## Searching films that contain arsenic for a target work function

Which of 12 films that contain arsenic has a work function of 4.373 eV, within 0.040 eV? The work function is calculated with LDA in VASP for one candidate at a time.

For each candidate, earlier calculations give the mean nearest-neighbour distance shown in the table.

```
candidate         crystal structure                     film  mean nearest-neighbour distance (Å)
BeSnAs2(11-20)                  R3m                    5.9 Å                               2.3184
Bi2Sb3As5(11-20)                  –  10 Å, Bi at the surface                               2.6759
SrAgAs(11-20)              P6_3/mmc                    6.7 Å                               2.7117
Al2InSb2As(100)               I-4m2                    6.4 Å                               2.5858
CuAsN2(110)                   I-42d                    8.0 Å                               1.8238
TaNbAsP(100)                   Imm2                    8.3 Å                               2.4714
InPt2As(100)                 Pmn2_1                    3.7 Å                               2.5014
B3SbAs2(100)                   Imm2                    5.2 Å                               2.0597
NbAs(110)                    I4_1md                    7.3 Å                               2.5201
InPd2As(100)                 Pmn2_1                    5.3 Å                               2.4915
Mo3AsP2(10-10)                    –   8 Å, As at the surface                               2.3804
AlGaSbAs(11-20)                 R3m                    6.2 Å                               2.4789
```

For films that contain arsenic, earlier results indicate that the work function is mostly smaller where the mean nearest-neighbour distance is larger. The search uses this as a guide.

The first candidate is Al2InSb2As(100), and its work function comes out as 4.889 eV. Since the result is too high, the next candidate has a larger mean nearest-neighbour distance. This is SrAgAs(11-20), at 2.7117 Å, and it gives 4.257 eV. On a straight line through the two latest results, the target lies near a mean nearest-neighbour distance of 2.6886 Å. Among the remaining candidates, Bi2Sb3As5(11-20) (2.6759 Å) is closest and yields 4.433 eV. The search ends here without a suitable crystal. Its guiding rule, applied to the results obtained so far, points to a mean nearest-neighbour distance between 2.6759 Å and 2.7117 Å, yet no remaining candidate lies in this interval. Closest was Bi2Sb3As5(11-20), with 4.433 eV.